The task is to find, among 9 crystals of space group P-4m2, a crystal whose band gap is 3.40 eV. A deviation of 0.09 eV is allowed. The calculations use r2SCANh in VASP, one crystal after another. The crystal structures were relaxed beforehand with PBEsol. The mean atomic mass is known in advance for each crystal. Here are the values.

```
candidate,mean atomic mass (u)
Zn2TeSe,84
MgZnCd2O4,47
GaInAs2,84
HfTiO4,48
CdHgS2,94
CaZnO2,34
MgZnO2,30
ZnCdO2,52
GaInP2,62
```

Earlier results for crystals of space group P-4m2 show that those with a higher mean atomic mass mostly have a smaller band gap. We use this to choose the next candidate.

First we calculate ZnCdO2. This gives 1.17 eV.

This is too low. So we pick a crystal with a lower mean atomic mass: MgZnO2, with 30 u. It gives 3.39 eV.

This crystal meets the target of 3.40 eV. We stop after two runs.